K3Sb (P6_3/mmc): search over biaxial strain in the (0001) plane for a target volume per atom

Using SevenNet-l3i5 in SevenNet, I vary the biaxial strain in the (0001) plane until the volume per atom of K3Sb (P6_3/mmc) is 45.647 Å³ to within 0.100 Å³. I can only run the calculations at -1, 0, +1 and +2 %.

First setting tried: +1 %. Result: 44.854 Å³. Result is too low. From physics, stretching a crystal usually gives it more volume. Next I ran +2 %, and it gave 45.684 Å³. Good enough: the result is within tolerance, and I made two runs in total.